Search over biaxial strain in the (001) plane for a target band gap in LaAl2BiO6 (I-42m)

Calculations with SCAN in VASP are used to find the biaxial strain in the (001) plane at which the band gap of LaAl2BiO6 (I-42m) equals 2.693 eV to within 0.007 eV. Prior to these calculations, all structures had been relaxed with r2SCAN. Calculations are restricted to the settings 0, +1.2, +2.4 and +3.6 %.

A first run at +2.4 % gives a value of 2.742 eV. Since the value is too high and one run does not show the trend, the next run is at +1.2 %. Result: 2.809 eV. By a linear estimate the target lies at about +3.3 %. The nearest setting, +3.6 %, is run next and gives 2.697 eV. This is within tolerance of the target, and the search ends.

All runs from this section are given below in order of execution.

<table>
<tr><th>strain (%)</th><th>band gap (eV)</th></tr>
<tr><td>2.4</td><td>2.742</td></tr>
<tr><td>1.2</td><td>2.809</td></tr>
<tr><td>3.6</td><td>2.697</td></tr>
</table>